This brief records a search for the strain along [100] under uniaxial stress that brings the volume per atom of In6TeSe2S3 (Cm) to 28.365 Å³, to within 0.020 Å³, using PBE+D3(BJ) as implemented in the unnamed plane-wave code. Results can be obtained at -3.6, -2.4, -1.2 and 0 %. Intermediate or additional settings are not available.

The run at 0 % returns 28.806 Å³. At this stage the result is too high. It is known that stretching a crystal usually gives it more volume. The search therefore moves to -2.4 %, where the value is 28.511 Å³. The straight line through the previous two results meets the target at about -3.6 %. Taking the nearest available setting, -3.6 %, the value obtained is 28.364 Å³. This lies within the tolerance, and the search ends here.